### Finding a crystal with a set density among crystals of space group P6_3/mmc

This section searches 15 crystals of space group P6_3/mmc for a density of 6.194 g/cm³, within 0.400 g/cm³. Each candidate is calculated in turn with PBE in the unnamed plane-wave code.

For every candidate, the mean atomic mass is already known. It is given in the table below.

```
candidate,mean atomic mass (u)
Ir2Ru3,137.53
Mn3Sn,70.88
Sb2As2C,81.08
AlCd2,83.93
RbMgH2,27.95
CsPbSe3,115.40
Fe2Pt,102.26
Ga3Tl,103.39
RbFe3,63.25
CaBeSe,42.69
TaHO2,53.49
Ti2TeS,63.85
AlGaN,36.90
TaSi,104.52
Rh,102.91
```

Within crystals of space group P6_3/mmc, the density is mostly higher where the mean atomic mass is higher. This rule from earlier results directs the search.

The first run is for Fe2Pt. It gives 12.512 g/cm³. The value is above the target. The next candidate should have a lower mean atomic mass. CaBeSe has 42.69 u, and it gives 3.644 g/cm³. The last two results define a straight line. It reaches the target at a mean atomic mass of about 59.82 u. RbFe3 is nearest among those left, at 63.25 u, and it gives 3.895 g/cm³. Too low a value calls for a higher mean atomic mass. The next candidate is Sb2As2C, at 81.08 u. The result is 4.717 g/cm³. The value is below the target. The next candidate should have a higher mean atomic mass. AlCd2 has 83.93 u, and it gives 6.513 g/cm³. This is within the tolerance. This crystal is the one sought.